## Which biaxial strain in the (0001) plane brings MgAl2O4 (R3m) to the wanted density

To find the biaxial strain in the (0001) plane at which the density of MgAl2O4 (R3m) comes to 3.573 g/cm³ (within 0.004 g/cm³), I did a series of LAK calculations with VASP. The setup allows runs at -1.5, -1, -0.5 and 0 %, but not at any other setting.

At -1.5 %, the first result was 3.657 g/cm³. With the current value too high, and given that stretching a crystal usually lowers its density, the sensible next step was -1 %. It produced 3.629 g/cm³. A linear estimate from the last two runs gives about 0.00 %. Running at 0 %, the nearest setting available, gave 3.574 g/cm³. This lands close enough to the target of 3.573 g/cm³, and the search ended after three runs.